## Finding the strain along [010] under uniaxial stress that gives Sc4AlInN6 (C2/m) the wanted mean nearest-neighbour distance

Problem: at which strain along [010] under uniaxial stress does the mean nearest-neighbour distance of Sc4AlInN6 (C2/m) reach 2.1659 Å, to within 0.0006 Å? We answer this with PET-OMAD-S calculations in UPET 0.3.1. Keep in mind that calculations are available only at -1, -0.5, 0, +0.5 and +1 %, so the answer has to be one of these settings.

Starting at +0.5 %, we find 2.1630 Å. So far the result is too low. Recall that stretching a crystal usually moves its atoms apart. Following that, we try +1 % next and obtain 2.1655 Å. That is close enough to the target of 2.1659 Å, and the search ends after two runs.